Using PET-OMAD-S in UPET 0.3.1, runs at several settings of the pressure are made until the lattice parameter a of TaNbC2 (P-6m2) lies within 0.0030 Å of 3.0468 Å. The available settings are limited to 0, 5, 10 and 20 GPa.

The first run, at 10 GPa, gives 3.0387 Å.
The value so far is too low. Since pressure usually shortens the lattice parameters, the next setting is 5 GPa, which gives 3.0544 Å.
Between the adjacent settings 5 GPa and 10 GPa the result crosses 3.0468 Å, but neither run is within the tolerance. Of the two, 5 GPa comes closest with 3.0544 Å. Interpolating linearly, the target would be reached near 7.4 GPa.